The task: among 15 crystals that contain molybdenum, find one with a formation energy of 0.538 eV/atom, within 0.040 eV/atom. Each candidate is calculated in turn with PET-MAD-S 1.6 in UPET. The mean nearest-neighbour distance of every candidate is known from earlier calculations. Here they are.

```
candidate,structure,mean nearest-neighbour distance (Å)
WMoSiGe3,Cm,2.639
ZrMo4N5,Immm,2.143
TaWMoC2,R3m,2.134
TiMo3N4,P2/m,2.159
Ti2MoSnS8,C2/m,2.439
Mo2Si3Ge,P4mm,2.577
ZrNbMo2,P2/m,2.816
VW2MoSi8,P2/m,2.552
HfTiMo2N4,P2/m,2.179
HfW2MoSi5,Cm,2.563
W3Mo,Cu3Au type,2.833
Al4CuMo,I4/mmm,2.580
Ta2Mo2Si7Ge,P4mm,2.602
Mo2PN,P-6m2,2.273
NbMo,Cmme,2.732
```

For crystals that contain molybdenum, earlier results help. When the mean nearest-neighbour distance is larger, the formation energy is mostly higher as well. The choice follows this trend.

Candidate one is NbMo. Its calculated formation energy is −0.035 eV/atom. This falls short. A larger mean nearest-neighbour distance should help, so W3Mo is tried. Its mean nearest-neighbour distance is 2.833 Å, its result 0.554 eV/atom. Close enough. This is the crystal with a result near 0.538 eV/atom, and no more candidates are needed.